This search goes through 9 crystals that contain scandium to find one with an effective hole mass of 1.3 mₑ, within 0.1 mₑ. The effective hole mass is calculated with BLYP in SIESTA 5.4.2, one candidate at a time. As a preparation step, all crystal structures were relaxed with PBE. Since the band gap of each candidate was calculated earlier, we can list it right away:

\begin{tabular}{lr}
\hline
candidate & band gap (eV) \\
\hline
ScBO3 (R-3c) & 4.15 \\
ScIn2BN4 (Pm) & 1.03 \\
NaScHf2O6 (I-42m) & 3.08 \\
NaScZr2O6 (I-42m) & 2.99 \\
NaScTi2O6 (I-42m) & 2.08 \\
ScAlGa2O6 (R3) & 3.37 \\
ScInN2 (P3m1) & 1.25 \\
NaScSn2O6 (I-42m) & 1.36 \\
ScGaIn3N5 (R3m) & 0.45 \\
\hline
\end{tabular}

Here a trend helps: among crystals that contain scandium, a larger band gap mostly goes with a larger effective hole mass, according to earlier results. This guides which candidate to try next.

First on the list is NaScSn2O6, which gives an effective hole mass of 1.0 mₑ. That falls short, so the next candidate is NaScTi2O6, with a larger band gap of 2.08 eV. Its result is 1.0 mₑ. This is too low, so a crystal with a larger band gap is taken next: NaScHf2O6, with 3.08 eV. It gives 1.3 mₑ. This crystal matches the target, which ends the search after three runs.